## Tuning the mean nearest-neighbour distance of MgNi3C (Pm-3m) through the pressure

The task is to find the pressure at which MgNi3C (Pm-3m) has a mean nearest-neighbour distance of 2.005 Å. A deviation of 0.002 Å is allowed. Each run uses LDA in VASP 6.6.1. The calculations can be done only at 0, 3, 6 and 12 GPa.

The first setting tried is 0 GPa. It yields 2.024 Å. The last result was too high. The next step follows from the fact that pressure usually brings the atoms closer together. We therefore try 3 GPa. The run gives 2.015 Å. A linear estimate from the last two runs points to about 6.3 GPa. We take the nearest setting, 6 GPa. The result is 2.006 Å. The result agrees with 2.005 Å within the tolerance. The search ends after three runs.